## Finding the share of In replaced by Ga that gives InP (zinc blende) a chosen longitudinal speed of sound

The question is which share of In replaced by Ga brings the longitudinal speed of sound of InP (zinc blende) to 4.85 km/s, within 0.06 km/s. Runs with PET-MAD-S 1.6+D3(BJ) in UPET are used to find it. Each calculation must use one of the settings 0, 25, 50, 75 and 100 %. Settings outside this list are not available.

At 0 %, the result is 4.71 km/s. The first run was made at an extreme setting. Its result was too low. This left only the settings on one side as candidates. The next choice was 50 %, which gave 5.28 km/s.

The runs at 0 % and 50 % enclose the target. The intermediate setting 25 % gives 5.01 km/s. Between the neighbouring settings 0 % and 25 %, the result passes the target of 4.85 km/s. Neither of the two results is close enough to count. The closest is the one for 0 %, at 4.71 km/s. The target would be reached at about 12 % if the result varied linearly between them.

The table that follows records each run in the sequence in which it was performed.

| share replaced (%) | longitudinal speed of sound (km/s) |
|---|---|
| 0 | 4.71 |
| 50 | 5.28 |
| 25 | 5.01 |